Search for the share of Pd replaced by Ag that gives MgPdSb (half-Heusler) a target bulk modulus

The question is at which share of Pd replaced by Ag the bulk modulus of MgPdSb (half-Heusler) reaches 89.7 GPa, within 1.0 GPa. Calculations with PBEsol in VASP 6.6.1 answer it. The set of accessible settings is limited to 0, 25, 50, 75 and 100 %.

The first setting is 25 %. It yields 83.0 GPa. The value falls short of the target. One result does not fix the direction. A second run at 75 % yields 72.3 GPa.

The last step went the wrong way. The next run is at 0 %, on the other side. It gives 90.4 GPa. This lies within the tolerance. The search ends after three runs. Interpolating between the runs gives about 2.4 % for exactly 89.7 GPa.

The table that follows records each run of the procedure above in its order of execution.

```json
[
  {"share replaced (%)": 25, "bulk modulus (GPa)": 83.0},
  {"share replaced (%)": 75, "bulk modulus (GPa)": 72.3},
  {"share replaced (%)": 0, "bulk modulus (GPa)": 90.4}
]
```